At which pressure does the Drude plasma energy of Sc (hcp) come to 4.08 eV, within 0.02 eV? We answered this with PBE calculations in VASP. Only 0, 1.5, 3 and 4.5 GPa are available as settings for the runs.

A first calculation at 0 GPa yields 3.77 eV. The result of the first run was too low. That run used a setting at the end of the range, so only one side was left to search. With 1.5 GPa, the value was 3.87 eV. From a straight line through the last two results, the target lies at about 4.6 GPa. At 4.5 GPa, the closest setting, the value is 4.07 eV. This meets the target within the tolerance. The search required three runs.